## Mean nearest-neighbour distance of GaAlN2 (Pm) as a function of biaxial strain in the (010) plane

This memo describes a search for the biaxial strain in the (010) plane at which GaAlN2 (Pm) has a mean nearest-neighbour distance of 1.8970 Å, with a tolerance of 0.0020 Å. The calculations use PBEsol in VASP. Only the following settings can be evaluated: -2.4, -1.2, 0, +1.2 and +2.4 %.

At −2.4 %, the initial run gives 1.8875 Å.

At this stage the result is too low. It is known that stretching a crystal usually moves its atoms apart. The search therefore moves to −1.2 %, where the value is 1.8975 Å.

This meets the tolerance, and the search is complete after two runs.

For reference, interpolation between the runs gives about −1.26 % as the setting for exactly 1.8970 Å.